For ScAl5N6 (C2/m), I searched for the strain along [010] under uniaxial stress that gives a density of 4.179 g/cm³ within 0.006 g/cm³, using PBEsol in Quantum ESPRESSO 7.5. Only -2, -1, 0, +1 and +2 % can be run, and nothing in between.

Starting at 0 % gives 4.152 g/cm³. Current result: too low. Stretching a crystal usually lowers its density, so the correction points one way, and -1 % is the next run. It gives 4.179 g/cm³. That is close enough to 4.179 g/cm³ to be within the tolerance, so no further runs are needed.